Finding the pressure at which Ga3AlN4 (P3m1) reaches a given minimum direct gap

At which pressure does the minimum direct gap of Ga3AlN4 (P3m1) come to 2.822 eV, to within 0.030 eV? We answer this question with LDA calculations in SIESTA. Before these calculations, the structures were relaxed with a different method, PBEsol. The admissible settings for a run are 0, 5, 10 and 20 GPa. No other values can be treated.

We begin at 0 GPa, which yields 2.470 eV. The first run was placed at one end of the range of settings, and its result came out too low. Only settings on one side are left to try, so the search moves to 5 GPa, which gives 2.652 eV. Drawing a straight line through the two most recent points, we expect the target at roughly 9.7 GPa. The closest setting we can use is 10 GPa. It gives 2.819 eV. The result therefore meets the target within the tolerance. In total, three runs were needed.